Finding the right biaxial strain in the (010) plane for a chosen strain normal to the plane in Zn2As2O7 (C2/m)

The goal is a strain normal to the plane of 2.619 % for Zn2As2O7 (C2/m), give or take 0.200 %. The question is what biaxial strain in the (010) plane gets there. We use r2SCAN calculations in VASP to find out. Runs were possible at a fixed set of settings only. These were -2, -1, +1 and +2 %.

We start at +1 %. The result is -1.139 %. It is known that a crystal that is stretched in a plane usually gets thinner across it. With the value too low, the search turns to -1 %. The result there is 1.217 %. A linear estimate puts the target at roughly -2.2 %. We try -2 %, the nearest setting, and get 2.523 %. The result at -2 %, 2.523 %, is within range of 2.619 %. So -2 % is the answer, after three runs.